This section looks for a crystal among 12 crystals of space group Pmm2 whose effective hole mass is 0.41 mₑ, within 0.06 mₑ. Candidates are calculated one after another with LDA in VASP.

From earlier calculations, the candidates have the following values of the band gap.

| candidate | band gap (eV) |
|---|---|
| Mg2Cd2SeS3 | 1.592 |
| Cd4Te2SeS | 0.365 |
| YSc2InN4 | 0.606 |
| Al3Ga5N8 | 2.226 |
| AlGaIn2P4 | 1.321 |
| In4AsP3 | 0.313 |
| BeCdSeS | 1.523 |
| ZrSnPb2O6 | 2.260 |
| BaZrSnPbO6 | 3.215 |
| Mg2Hg2Te2SeS | 0.413 |
| Ta3SbO10 | 1.514 |
| Zr2HfTiO8 | 2.663 |

Within crystals of space group Pmm2, earlier results point to a larger effective hole mass for those with a larger band gap, in most cases. This serves as a guide in the search.

First in line is AlGaIn2P4, with an effective hole mass of 0.21 mₑ. The result falls short of the target. Moving to a larger band gap, the next candidate is BeCdSeS (1.523 eV), which gives 0.33 mₑ. Drawing a straight line through the last two points, the target lies near a band gap of 1.658 eV. The closest candidate left is Mg2Cd2SeS3, at 1.592 eV, with a result of 0.45 mₑ. Here the search is complete. This is the crystal that matches 0.41 mₑ.